### Finding the biaxial strain in the (0001) plane that gives Ga6PN5 (P3m1) a chosen volume per atom

This section finds the biaxial strain in the (0001) plane at which Ga6PN5 (P3m1) has a volume per atom of 13.13 Å³, within 0.03 Å³. The runs use PET-MAD-S 1.6 in UPET 0.3.1. The calculations cover only the settings 0, +1, +2 and +3 %.

The first run, at 0 %, gives 12.59 Å³. The result so far is too low. Since stretching a crystal usually gives it more volume, the next setting is +1 %. It gives 12.77 Å³. A straight line through the last two runs reaches the target at about +3.0 %. The nearest setting available is +3 %. It gives 13.14 Å³. That is within the tolerance, so no further run is needed.

The following table gives every run in this section, in the order in which it was carried out.

```
strain (%),volume per atom (Å³)
0,12.59
1,12.77
3,13.14
```